This section follows a search among 8 crystals of space group P-6m2 for a mean nearest-neighbour distance of 2.3752 Å, within 0.0100 Å, in which the candidates are calculated one at a time with revPBE in VASP. For guidance we have the mean atomic mass of each candidate, which is known in advance and given in the following table.

| candidate | mean atomic mass (u) |
|---|---|
| Y2GaInO6 | 46 |
| Mg2MoBrN2 | 42 |
| ZrAlWC | 79 |
| HfAlWC | 100 |
| Mg2MoN2Cl | 35 |
| TiAlWC | 68 |
| Mg2MoN2F | 32 |
| Mg2MoIN2 | 50 |

Previous calculations on crystals of space group P-6m2 indicate that the mean nearest-neighbour distance is mostly larger where the mean atomic mass is higher. This relation, limited to crystals of space group P-6m2, is used to choose the next candidate.

A first calculation, for TiAlWC, gives 2.2941 Å. Since the result falls short of the target, we turn to a higher mean atomic mass and take ZrAlWC, with 79 u, which gives 2.3718 Å. The value lies within the tolerance, so this is the crystal the search was meant to find.